Search for a specified surface energy among films with (11-20) faces

Which of 10 films with (11-20) faces has a surface energy of 0.8 J/m², to within 0.1 J/m²? To answer this, the surface energy is calculated for individual candidates in turn, using r2SCAN in VASP.

The candidates and their mean nearest-neighbour distance, as obtained in earlier calculations, are listed in the table below.

```
candidate         crystal structure   film  mean nearest-neighbour distance (Å)
InAgSn(11-20)                  P3m1  3.5 Å                                2.733
BaAgAs(11-20)              P6_3/mmc  6.8 Å                                2.809
MoB2(11-20)                  P6/mmm  6.0 Å                                1.931
ZrNbC2(11-20)                  R-3m  4.8 Å                                2.196
CoNiSi3Ge(11-20)                R3m  7.6 Å                                2.319
ZnS(11-20)                      R3m  3.8 Å                                2.242
ZnHgTeSe(11-20)                P3m1  8.6 Å                                2.514
Zn2CdSe3(11-20)                P3m1  4.1 Å                                2.411
GaAlP2(11-20)                  P3m1  9.6 Å                                2.330
LiBC(11-20)                P6_3/mmc  5.5 Å                                1.701
```

Previous results for films with (11-20) faces suggest that a larger mean nearest-neighbour distance is mostly accompanied by a lower surface energy. The next candidate is chosen on this basis.

For LiBC(11-20), the first candidate, the calculated surface energy is 2.8 J/m². To lower the result, the next crystal has a larger mean nearest-neighbour distance: CoNiSi3Ge(11-20), at 2.319 Å. Its calculation gives 1.5 J/m². A linear estimate from the last two results places the target near a mean nearest-neighbour distance of 2.652 Å. The closest remaining candidate is InAgSn(11-20), at 2.733 Å. Its result is 0.6 J/m². From a straight line through the previous two results, the target should lie at a mean nearest-neighbour distance of about 2.641 Å. The nearest remaining crystal, ZnHgTeSe(11-20) at 2.514 Å, gives 0.2 J/m². Contrary to the rule of thumb, the result for ZnHgTeSe(11-20) is further from the target than before. This shows that the mean nearest-neighbour distance is not all that matters, and the search goes on. With the result too low, a candidate with a smaller mean nearest-neighbour distance is selected, namely GaAlP2(11-20) at 2.330 Å. It yields 0.9 J/m². The crystal sought has thus been found after five runs.